### Dependence of the density of states near the Fermi level of MnCoSb4 (P2/m) on share of Sb replaced by Bi, with a search for a set value

The question addressed here is at which share of Sb replaced by Bi the density of states near the Fermi level of MnCoSb4 (P2/m) equals 0.63 states/eV per atom to within 0.01 states/eV per atom. Calculations with PBEsol in CP2K are used to answer it. The calculations used structures previously relaxed with PBE. The available runs are restricted to the settings 0, 25, 50, 75 and 100 %.

Starting at 0 %, the calculation returns 0.53 states/eV per atom. Because the initial run was made at the extreme setting and its value was too low, the search could continue in one direction only. At 50 % the value is 0.59 states/eV per atom. A straight line through the last two runs reaches the target at about 83 %. The nearest available setting is 75 %, which gives 0.63 states/eV per atom. This meets the target within the tolerance, and the search is concluded.